**Which of the crystals that contain tellurium has the wanted density**

Here are 11 crystals that contain tellurium. We want one whose density comes to 9.0 g/cm³, within 0.1 g/cm³. Candidates are calculated one after another with LDA in VASP.

The mean atomic mass of each candidate is known in advance, as the table shows:

```
candidate    structure  mean atomic mass (u)
Hg2SnTeSe2      I4/mmm                 134.2
ZnCd3Te4            Cm                 114.1
LiFeTeS           P3m1                  55.6
Ge4SnTe2S3        I4mm                  76.1
AuBiTe2           P3m1                 165.3
BiSbTe3         P2_1/m                 142.7
Zn3Hg2Te4Se       Imm2                 118.7
Hg3SiTe           Pmmm                 151.5
Sn4Te2SeS         C2/m                 105.1
Zn6Te3SeS2          Cm                  76.5
Ge2TeS              Pm                  76.2
```

Among crystals that contain tellurium, a higher mean atomic mass usually goes with a higher density. The search uses this as a guide. First up is Hg3SiTe, with a result of 10.5 g/cm³. That is too high, so the next candidate should have a lower mean atomic mass. The choice is Zn3Hg2Te4Se, whose mean atomic mass is 118.7 u. It gives 6.9 g/cm³. Following a straight line through the last two points leads to a mean atomic mass of about 137.8 u. Among the remaining crystals, Hg2SnTeSe2 is closest, at 134.2 u. It yields 9.0 g/cm³. This crystal is the one the search was looking for.